Which of 10 crystals that contain silicon has a Debye temperature of 419.92 K, within 10.00 K? We calculate the Debye temperature one candidate at a time with PET-MAD-S 1.6 in UPET 0.3.1.

For all candidates, the mean atomic mass is available beforehand:

```
candidate	structure	mean atomic mass (u)
ZrSi3Ge2N8	Pm	31
Hf2TiSi3	P-3m1	82
Cu2SiTe3	Imm2	90
HfTiMoSi6	P2	55
Si10GeSn5	P2	59
Si9GePb2C12	P3m1	37
Si11Pb	Cm	43
LaSiGe	I-4m2	80
Ba3SrSi4N8	Cm	45
PdRuSiGe	P2_1	77
```

Among crystals that contain silicon, previous calculations indicate that those with a higher mean atomic mass tend to have a lower Debye temperature. The search uses this trend.

Starting with Si9GePb2C12, we obtain a Debye temperature of 764.38 K. The result exceeds the target. We turn to LaSiGe, whose mean atomic mass is higher at 80 u, and obtain 229.51 K. A linear estimate from the last two results places the target near a mean atomic mass of 65 u. The closest remaining candidate, Si10GeSn5 at 59 u, yields 352.00 K. The last two results, joined by a straight line, point to a mean atomic mass of roughly 47 u. Ba3SrSi4N8, with 45 u, is nearest among those left and returns 355.09 K. The value is too low. Next comes Si11Pb, with a lower mean atomic mass of 43 u, giving 453.04 K. Outcome of the search: no match. The guiding rule and the data so far call for a mean atomic mass between 43 u and 45 u. No untried candidate lies in this window. Across five runs, the closest value, 453.04 K, was obtained for Si11Pb.